The task is to pick out, from 9 films that contain arsenic, a crystal whose electron affinity is 3.819 eV within 0.030 eV. Each candidate is calculated in turn with PBEsol, using SIESTA 5.4.2. The crystal structures were relaxed beforehand with a different method, PBE. Here is the band gap of each candidate, as known from earlier calculations:

```
candidate          crystal structure                   film  band gap (eV)
Ga3AlAs4(11-20)                 P3m1                 10.1 Å          1.317
Ga5Sb3As2(11-20)                 R3m                  6.4 Å          0.242
Al6Sb2AsP3(100)                   C2                 18.4 Å          0.685
Al2In3As4P(11-20)                R3m                  6.3 Å          0.512
AlIn2As2N(100)                  Imm2                  5.8 Å          0.173
Ga5SbAs4(11-20)                  R3m                  4.1 Å          1.470
Al2Ga3SbAs4(010)                Imm2                  4.1 Å          1.219
Ga2In3AsP4(11-20)                R3m                  6.2 Å          0.584
Al4Ga2As3P3(100)                   –  8 Å, P at the surface          1.183
```

In earlier results for films that contain arsenic, the ones with a larger band gap were mostly the ones whose electron affinity was smaller, and that guided the order of the search. Starting with Al2In3As4P(11-20), the result was 4.605 eV. The value is too high, so the next choice was Ga5SbAs4(11-20), whose band gap is larger at 1.470 eV. It came out at 3.635 eV. From the two latest results, a straight line suggests a band gap of roughly 1.288 eV. Among the remaining candidates, Ga3AlAs4(11-20) is closest with 1.317 eV. Its result was 3.812 eV. That matches the target of 3.819 eV within the tolerance, so this is the crystal I was looking for. It took three runs to find it.